For ZrO2 (P4_2/nmc), we search for the biaxial strain in the (001) plane that brings the density to 5.97 g/cm³, accepting any result within 0.02 g/cm³. All runs use PBE in VASP. Runs are available at -2, -1, 0, +1 and +2 % and at no other settings.

The first run, at 0 %, gives 5.91 g/cm³. The value obtained so far is too low. Since stretching a crystal usually lowers its density, the next run uses -1 %, which gives 6.00 g/cm³. The target of 5.97 g/cm³ is bracketed by the results of the adjacent settings -1 % and 0 %, and neither result lies within the tolerance. This ends the search without a match. The best available is -1 %, with 6.00 g/cm³, while a straight line between the two results gives about -0.7 % as the setting that would reach the target.